## Adjusting biaxial strain in the (001) plane to reach a target density in NaPN2 (I-42d)

The aim is to find the biaxial strain in the (001) plane at which the density of NaPN2 (I-42d) reaches 3.082 g/cm³, within 0.006 g/cm³, using PBEsol calculations in SIESTA. Runs are possible only at the following settings: 0, +1.5, +3 and +4.5 %.

The search begins at 0 %, which gives 3.115 g/cm³. Our value at this stage is too high, and stretching a crystal usually lowers its density. The next setting is therefore +3 %, with a result of 3.040 g/cm³. The linear estimate through the last two points is about +1.3 %. At +1.5 %, the nearest setting available, the result is 3.078 g/cm³. Here the result falls within the tolerance around the target 3.082 g/cm³, and the search ends.